The target was a band gap of 1.1 eV, within 0.2 eV. The candidates were 11 crystals that contain beryllium. I calculated one at a time, with G0W0@LDA in ABINIT 10.8.3. Before these runs, the structures were relaxed with a different method, PBEsol.

The table lists the mean atomic mass of each candidate. These values were known beforehand.

```
candidate,mean atomic mass (u)
BeO (wurtzite),13
Be2CdN2 (P-3m1),32
ZnBe2N2 (P-3m1),22
MgBe2N2 (P-3m1),14
BeS (zinc blende),21
BeTe (zinc blende),68
Be2C (antifluorite),10
BeCd2Se3 (P3m1),78
Zn2BeSeS2 (P3m1),47
CaBe2N2 (P-3m1),17
BeSe (NiAs type),44
```

Earlier results help here. For crystals that contain beryllium, those with a higher mean atomic mass mostly show a smaller band gap. So the mean atomic mass guides the search.

The first candidate was BeS. Its band gap came out at 4.6 eV. The result was above the target. So I went to a higher mean atomic mass and chose BeSe (44 u). That gave 1.0 eV. That matches 1.1 eV within the tolerance. This is the one. It took two runs.